Adjusting pressure to reach a chosen density in ReSnTe2Se2 (Pm)

Task: set the pressure so that the density of ReSnTe2Se2 (Pm) is 8.013 g/cm³, within 0.040 g/cm³. Method: rev-vdW-DF2. Program: CP2K. The choice of setting is limited to 0, 1.5, 3 and 4.5 GPa.

Run 1 is at 0 GPa. It gives 7.462 g/cm³. Result so far: too low. From physics, pressure raises the density. The search therefore continues with 1.5 GPa, which gives 7.754 g/cm³. A straight line through the last two runs reaches the target at about 2.8 GPa. The nearest available setting is 3 GPa. It gives 7.989 g/cm³. The result is close enough to the target. No further run is needed.